This search looked for the strain along [1-100] under uniaxial stress that brought the uniaxial stress of GaAlN2 (R3m) to −2.70 GPa, within 0.30 GPa, using PBE calculations in CP2K 2026.2. Runs were possible only at -1, -0.5, +0.5 and +1 %.

The first calculation was done at −0.5 % and gave −1.45 GPa. The last value was too high. The next setting, −1 %, was taken from the side indicated by the fact that more stretching needs more tensile stress, and the run gave −2.89 GPa.

This met the target within the tolerance. In all, two runs were made. By interpolation between the runs, the value would be exactly −2.70 GPa at about −0.934 %.